**On the biaxial strain in the (0001) plane required for a given density in NaTlO2 (R-3m)**

At which biaxial strain in the (0001) plane does the density of NaTlO2 (R-3m) reach 8.35 g/cm³, within 0.01 g/cm³? This was determined by PET-MAD-S 1.6 calculations in UPET. Only the following settings can be computed: -3, -2, -1 and 0 %.

The first run, at 0 %, gives 8.05 g/cm³. So far the value is too low. It is known that stretching a crystal usually lowers its density. The search therefore continues with -1 %, and the result is 8.15 g/cm³. The last two runs, joined by a straight line, point to approximately -3.0 %. At -3 %, the closest available setting, the value is 8.35 g/cm³. The tolerance is satisfied with this run, which concludes the search after three runs.